At which pressure does the density of Al2GaN3 (C222) come to 4.324 g/cm³, within 0.007 g/cm³? Calculations with r2SCAN, run in VASP, are used to find out. Results can only be obtained for 0, 2.5, 5 and 7.5 GPa.

Starting at 0 GPa, the result is 4.270 g/cm³.

At this stage the result is too low. It is known that pressure raises the density, so the search moved to 2.5 GPa, which gave 4.321 g/cm³. The result is within the tolerance, and no further runs are needed.